Selecting a crystal by effective electron mass among crystals that contain yttrium

LDA calculations in VASP are run one candidate at a time to find which of 9 crystals that contain yttrium has an effective electron mass of 0.646 mₑ, within 0.010 mₑ.

The table below lists the minimum direct gap of each candidate, taken from earlier calculations.

| candidate | structure | minimum direct gap (eV) |
|---|---|---|
| LuYO3 | P3m1 | 4.63 |
| Y2CdSe4 | spinel | 0.39 |
| YAlO3 | P3m1 | 3.26 |
| YGaN2 | I4_1/amd | 1.51 |
| YAlGa2P4 | Pm | 1.13 |
| LaLu2YO6 | P-3m1 | 3.15 |
| Y2AlGa2N5 | R3m | 0.79 |
| YScAl2O6 | P-3m1 | 4.35 |
| Y2HfSiO7 | Cm | 4.74 |

For crystals that contain yttrium, earlier results indicate that the effective electron mass is mostly larger where the minimum direct gap is larger, which informs the choice of candidate. Y2AlGa2N5 is the first candidate. Its effective electron mass is 0.275 mₑ. Too low. Next comes LuYO3, whose minimum direct gap is larger at 4.63 eV, and it gives 0.798 mₑ. From a linear estimate through the last two results, the target lies near a minimum direct gap of 3.51 eV. The closest remaining candidate is YAlO3, at 3.26 eV, giving 0.390 mₑ. Using a straight line through the last two results, the target minimum direct gap is about 4.12 eV. Among the remaining candidates YScAl2O6 is closest, at 4.35 eV, and yields 0.437 mₑ. After four runs, no crystal matching the target of 0.646 mₑ was found. The results and the search rule place the required minimum direct gap between 4.35 eV and 4.63 eV. No remaining candidate lies in this interval. Closest so far: LuYO3, with 0.798 mₑ.